**Which of the sheets that contain tellurium has the effective electron mass I want?**

I look for an effective electron mass of 0.494 mₑ, within 0.020 mₑ, among 9 sheets that contain tellurium. The calculations are done with PBE in VASP 6.6.1, one crystal at a time. For each candidate the band gap is already available from earlier calculations. I list them here.

```
candidate,band gap (eV)
Bi4Te3S3,0.499
ScSnSbTe4,0.616
Ge2SnSb6Te6Se6,0.464
Sb8Te7S5,0.786
W2Mo2Te4SeS3,1.180
Sc3BiTe4Se2,0.736
LaSnSbTe4,0.692
YSnSbTe4,0.611
BiPTe2Se,0.576
```

I rely on a pattern seen earlier for sheets that contain tellurium: those with a larger band gap mostly show a larger effective electron mass. I start with LaSnSbTe4, whose effective electron mass comes out at 0.320 mₑ. Too low, then. I move to Sc3BiTe4Se2, whose band gap is larger at 0.736 eV, and get 0.491 mₑ. The result lies within the tolerance of the target, which makes this the crystal I wanted.